Which biaxial strain in the (11-20) plane gives the wanted density for LiNbO3 (R-3c)

The density of LiNbO3 (R-3c) should come to 4.76 g/cm³, within 0.01 g/cm³. The question is which biaxial strain in the (11-20) plane achieves this. Runs with PET-OMAD-S in UPET are used to find out. Settings are fixed in advance. They are -3, -2, -1 and 0 %, and runs are possible at these only.

At 0 %, the first calculation gives 4.64 g/cm³. So far the result is too low. Since stretching a crystal usually lowers its density, the search moves to -1 %. That run gives 4.70 g/cm³.

The last two runs define a straight line. It meets the target near -2.0 %. The run is made at -2 %, the nearest setting, and gives 4.77 g/cm³. This is within the tolerance. The search ends.